We look for the biaxial strain in the (001) plane that gives TaNbAl2O8 (Cm) a volume per atom of 12.04 Å³, to within 0.01 Å³, using PBE in CP2K. The only settings we can calculate are -3, -2, -1 and 0 %.

Starting point 0 %. Result: 12.21 Å³. So far the value is too high, and stretching a crystal usually gives it more volume. This points to -1 % as the next setting. It gives 12.11 Å³. A straight line through the last two runs reaches the target at about -1.7 %. The nearest available setting is -2 %, and it gives 12.04 Å³. The value is close enough to 12.04 Å³, so the search closes after three runs.